### Screening the surface energy of films that contain magnesium

The question is which of 9 films that contain magnesium has a surface energy of 1.42 J/m², within 0.09 J/m². The surface energy is calculated with PET-OMAD-S+D3(BJ) in UPET, one candidate at a time.

Earlier calculations provide the mean nearest-neighbour distance of all candidates, as summarized below.

\begin{tabular}{lrrr}
\hline
candidate & crystal structure & film & mean nearest-neighbour distance (Å) \\
\hline
MgSnO3(0001) & R-3 & 9.4 Å & 1.99 \\
Sr2MgWO6(100) & I4/m & 11.1 Å & 2.00 \\
MgO(110) & rock salt & 22.5 Å & 2.07 \\
Mg2CdSe3(010) & Cc & 19.0 Å & 2.54 \\
Mg2ZnO3(10-10) & P-3m1 & 7.8 Å & 1.96 \\
Mg3ZnO4(110) & P4/mmm & 6.4 Å & 2.09 \\
Mg5SeS4(11-20) & R3m & 6.0 Å & 2.39 \\
MgZnO2(11-20) & R-3m & 6.1 Å & 2.00 \\
MgGeSe3(11-20) & R3c & 6.6 Å & 2.39 \\
\hline
\end{tabular}

Within films that contain magnesium, those with a larger mean nearest-neighbour distance have mostly shown a lower surface energy in earlier results, and the selection follows this rule. The first candidate is Mg2ZnO3(10-10), with a surface energy of 3.23 J/m². A value that is too high calls for a larger mean nearest-neighbour distance, so Mg5SeS4(11-20), whose mean nearest-neighbour distance is 2.39 Å, is calculated next, giving 0.82 J/m². Since the result falls short of the target, the next choice is Mg3ZnO4(110), whose mean nearest-neighbour distance of 2.09 Å is smaller. It yields 1.38 J/m². This is the crystal sought, and the search ends.